# Searching among crystals that contain selenium for a chosen Young's modulus

Which of 12 crystals that contain selenium has a Young's modulus of 35.1 GPa, to within 2.0 GPa? To find out, the Young's modulus is calculated for one candidate at a time with SevenNet-l3i5+D3(BJ) in SevenNet. For each candidate, the volume per atom has already been calculated. Those values are as follows.

<table>
<tr><th>candidate</th><th>volume per atom (Å³)</th></tr>
<tr><td>ZnSnSe2 (R3m)</td><td>26.80</td></tr>
<tr><td>W2Mo2SeS7 (P3m1)</td><td>17.71</td></tr>
<tr><td>KNaSe (half-Heusler)</td><td>31.30</td></tr>
<tr><td>GaCu2BSe4 (I-4)</td><td>19.08</td></tr>
<tr><td>Bi2Sb2Se3S3 (Cm)</td><td>25.39</td></tr>
<tr><td>Ge3SnSe4S4 (P1)</td><td>25.65</td></tr>
<tr><td>Bi2Sb2Te2Se3S (Cm)</td><td>28.25</td></tr>
<tr><td>In2SeS (P-6m2)</td><td>28.09</td></tr>
<tr><td>BeSe (zinc blende)</td><td>16.76</td></tr>
<tr><td>GaCuTeSe (I2_12_12_1)</td><td>24.29</td></tr>
<tr><td>Al2GaIn3Se4S2 (Cm)</td><td>25.97</td></tr>
<tr><td>In6Te3Se2S (Cm)</td><td>29.15</td></tr>
</table>

Previous results for crystals that contain selenium suggest a useful rule: where the volume per atom is larger, the Young's modulus is mostly lower. The search makes use of this. We start with BeSe, which gives 107.0 GPa. Since the value is above the target, a crystal with a larger volume per atom comes next. In6Te3Se2S, whose volume per atom is 29.15 Å³, yields 27.4 GPa. A linear estimate from the two latest results places the target at about 27.95 Å³ in volume per atom. In2SeS, at 28.09 Å³, is the closest remaining candidate, giving 34.0 GPa. This is the crystal being sought, so the search ends here.